**Searching among films with (11-20) faces for a prescribed ionisation energy**

Calculations with LDA in VASP 6.6.1 are performed on one candidate at a time to find which of 11 films with (11-20) faces has an ionisation energy of 7.2 eV, within 0.1 eV. Prior to these calculations, the structures were relaxed with r2SCAN. As a starting point, the band gap of each candidate, as determined in earlier calculations, is shown below.

| candidate | crystal structure | film | band gap (eV) |
|---|---|---|---|
| Al2GaAs3(11-20) | P3m1 | 4.0 Å | 1.8 |
| NaSbO3(11-20) | R-3 | 8.0 Å | 1.9 |
| SrGaSiH(11-20) | P3m1 | 8.3 Å | 0.5 |
| GaInAs2(11-20) | R3m | 6.2 Å | 0.3 |
| KBiS2(11-20) | R-3m | 10.2 Å | 1.1 |
| Al2In2P3N(11-20) | P3m1 | 9.6 Å | 0.7 |
| Al4SbAsP2(11-20) | R3m | 8.1 Å | 0.9 |
| Si3Ge4C(11-20) | P3m1 | 3.7 Å | 0.7 |
| SrBi2O6(11-20) | P-31m | 11.2 Å | 0.8 |
| Hg2TeS(11-20) | R3m | 6.6 Å | 0.7 |
| InCdSbS(11-20) | R3m | 4.4 Å | 1.8 |

For films with (11-20) faces, it is known from earlier results that the ionisation energy is mostly higher where the band gap is larger. This relation served as a guide in the search.

1. Calculation of GaInAs2(11-20) as the first candidate yields 5.2 eV.
2. This result is too low, so a crystal with a larger band gap is taken next: Al2GaAs3(11-20), with a band gap of 1.8 eV. It gives 5.7 eV.
3. To raise the result, a crystal with a larger band gap is selected: NaSbO3(11-20) (1.9 eV). Its calculation yields 7.2 eV.

This crystal is therefore the one that was sought, and the search was concluded after three runs.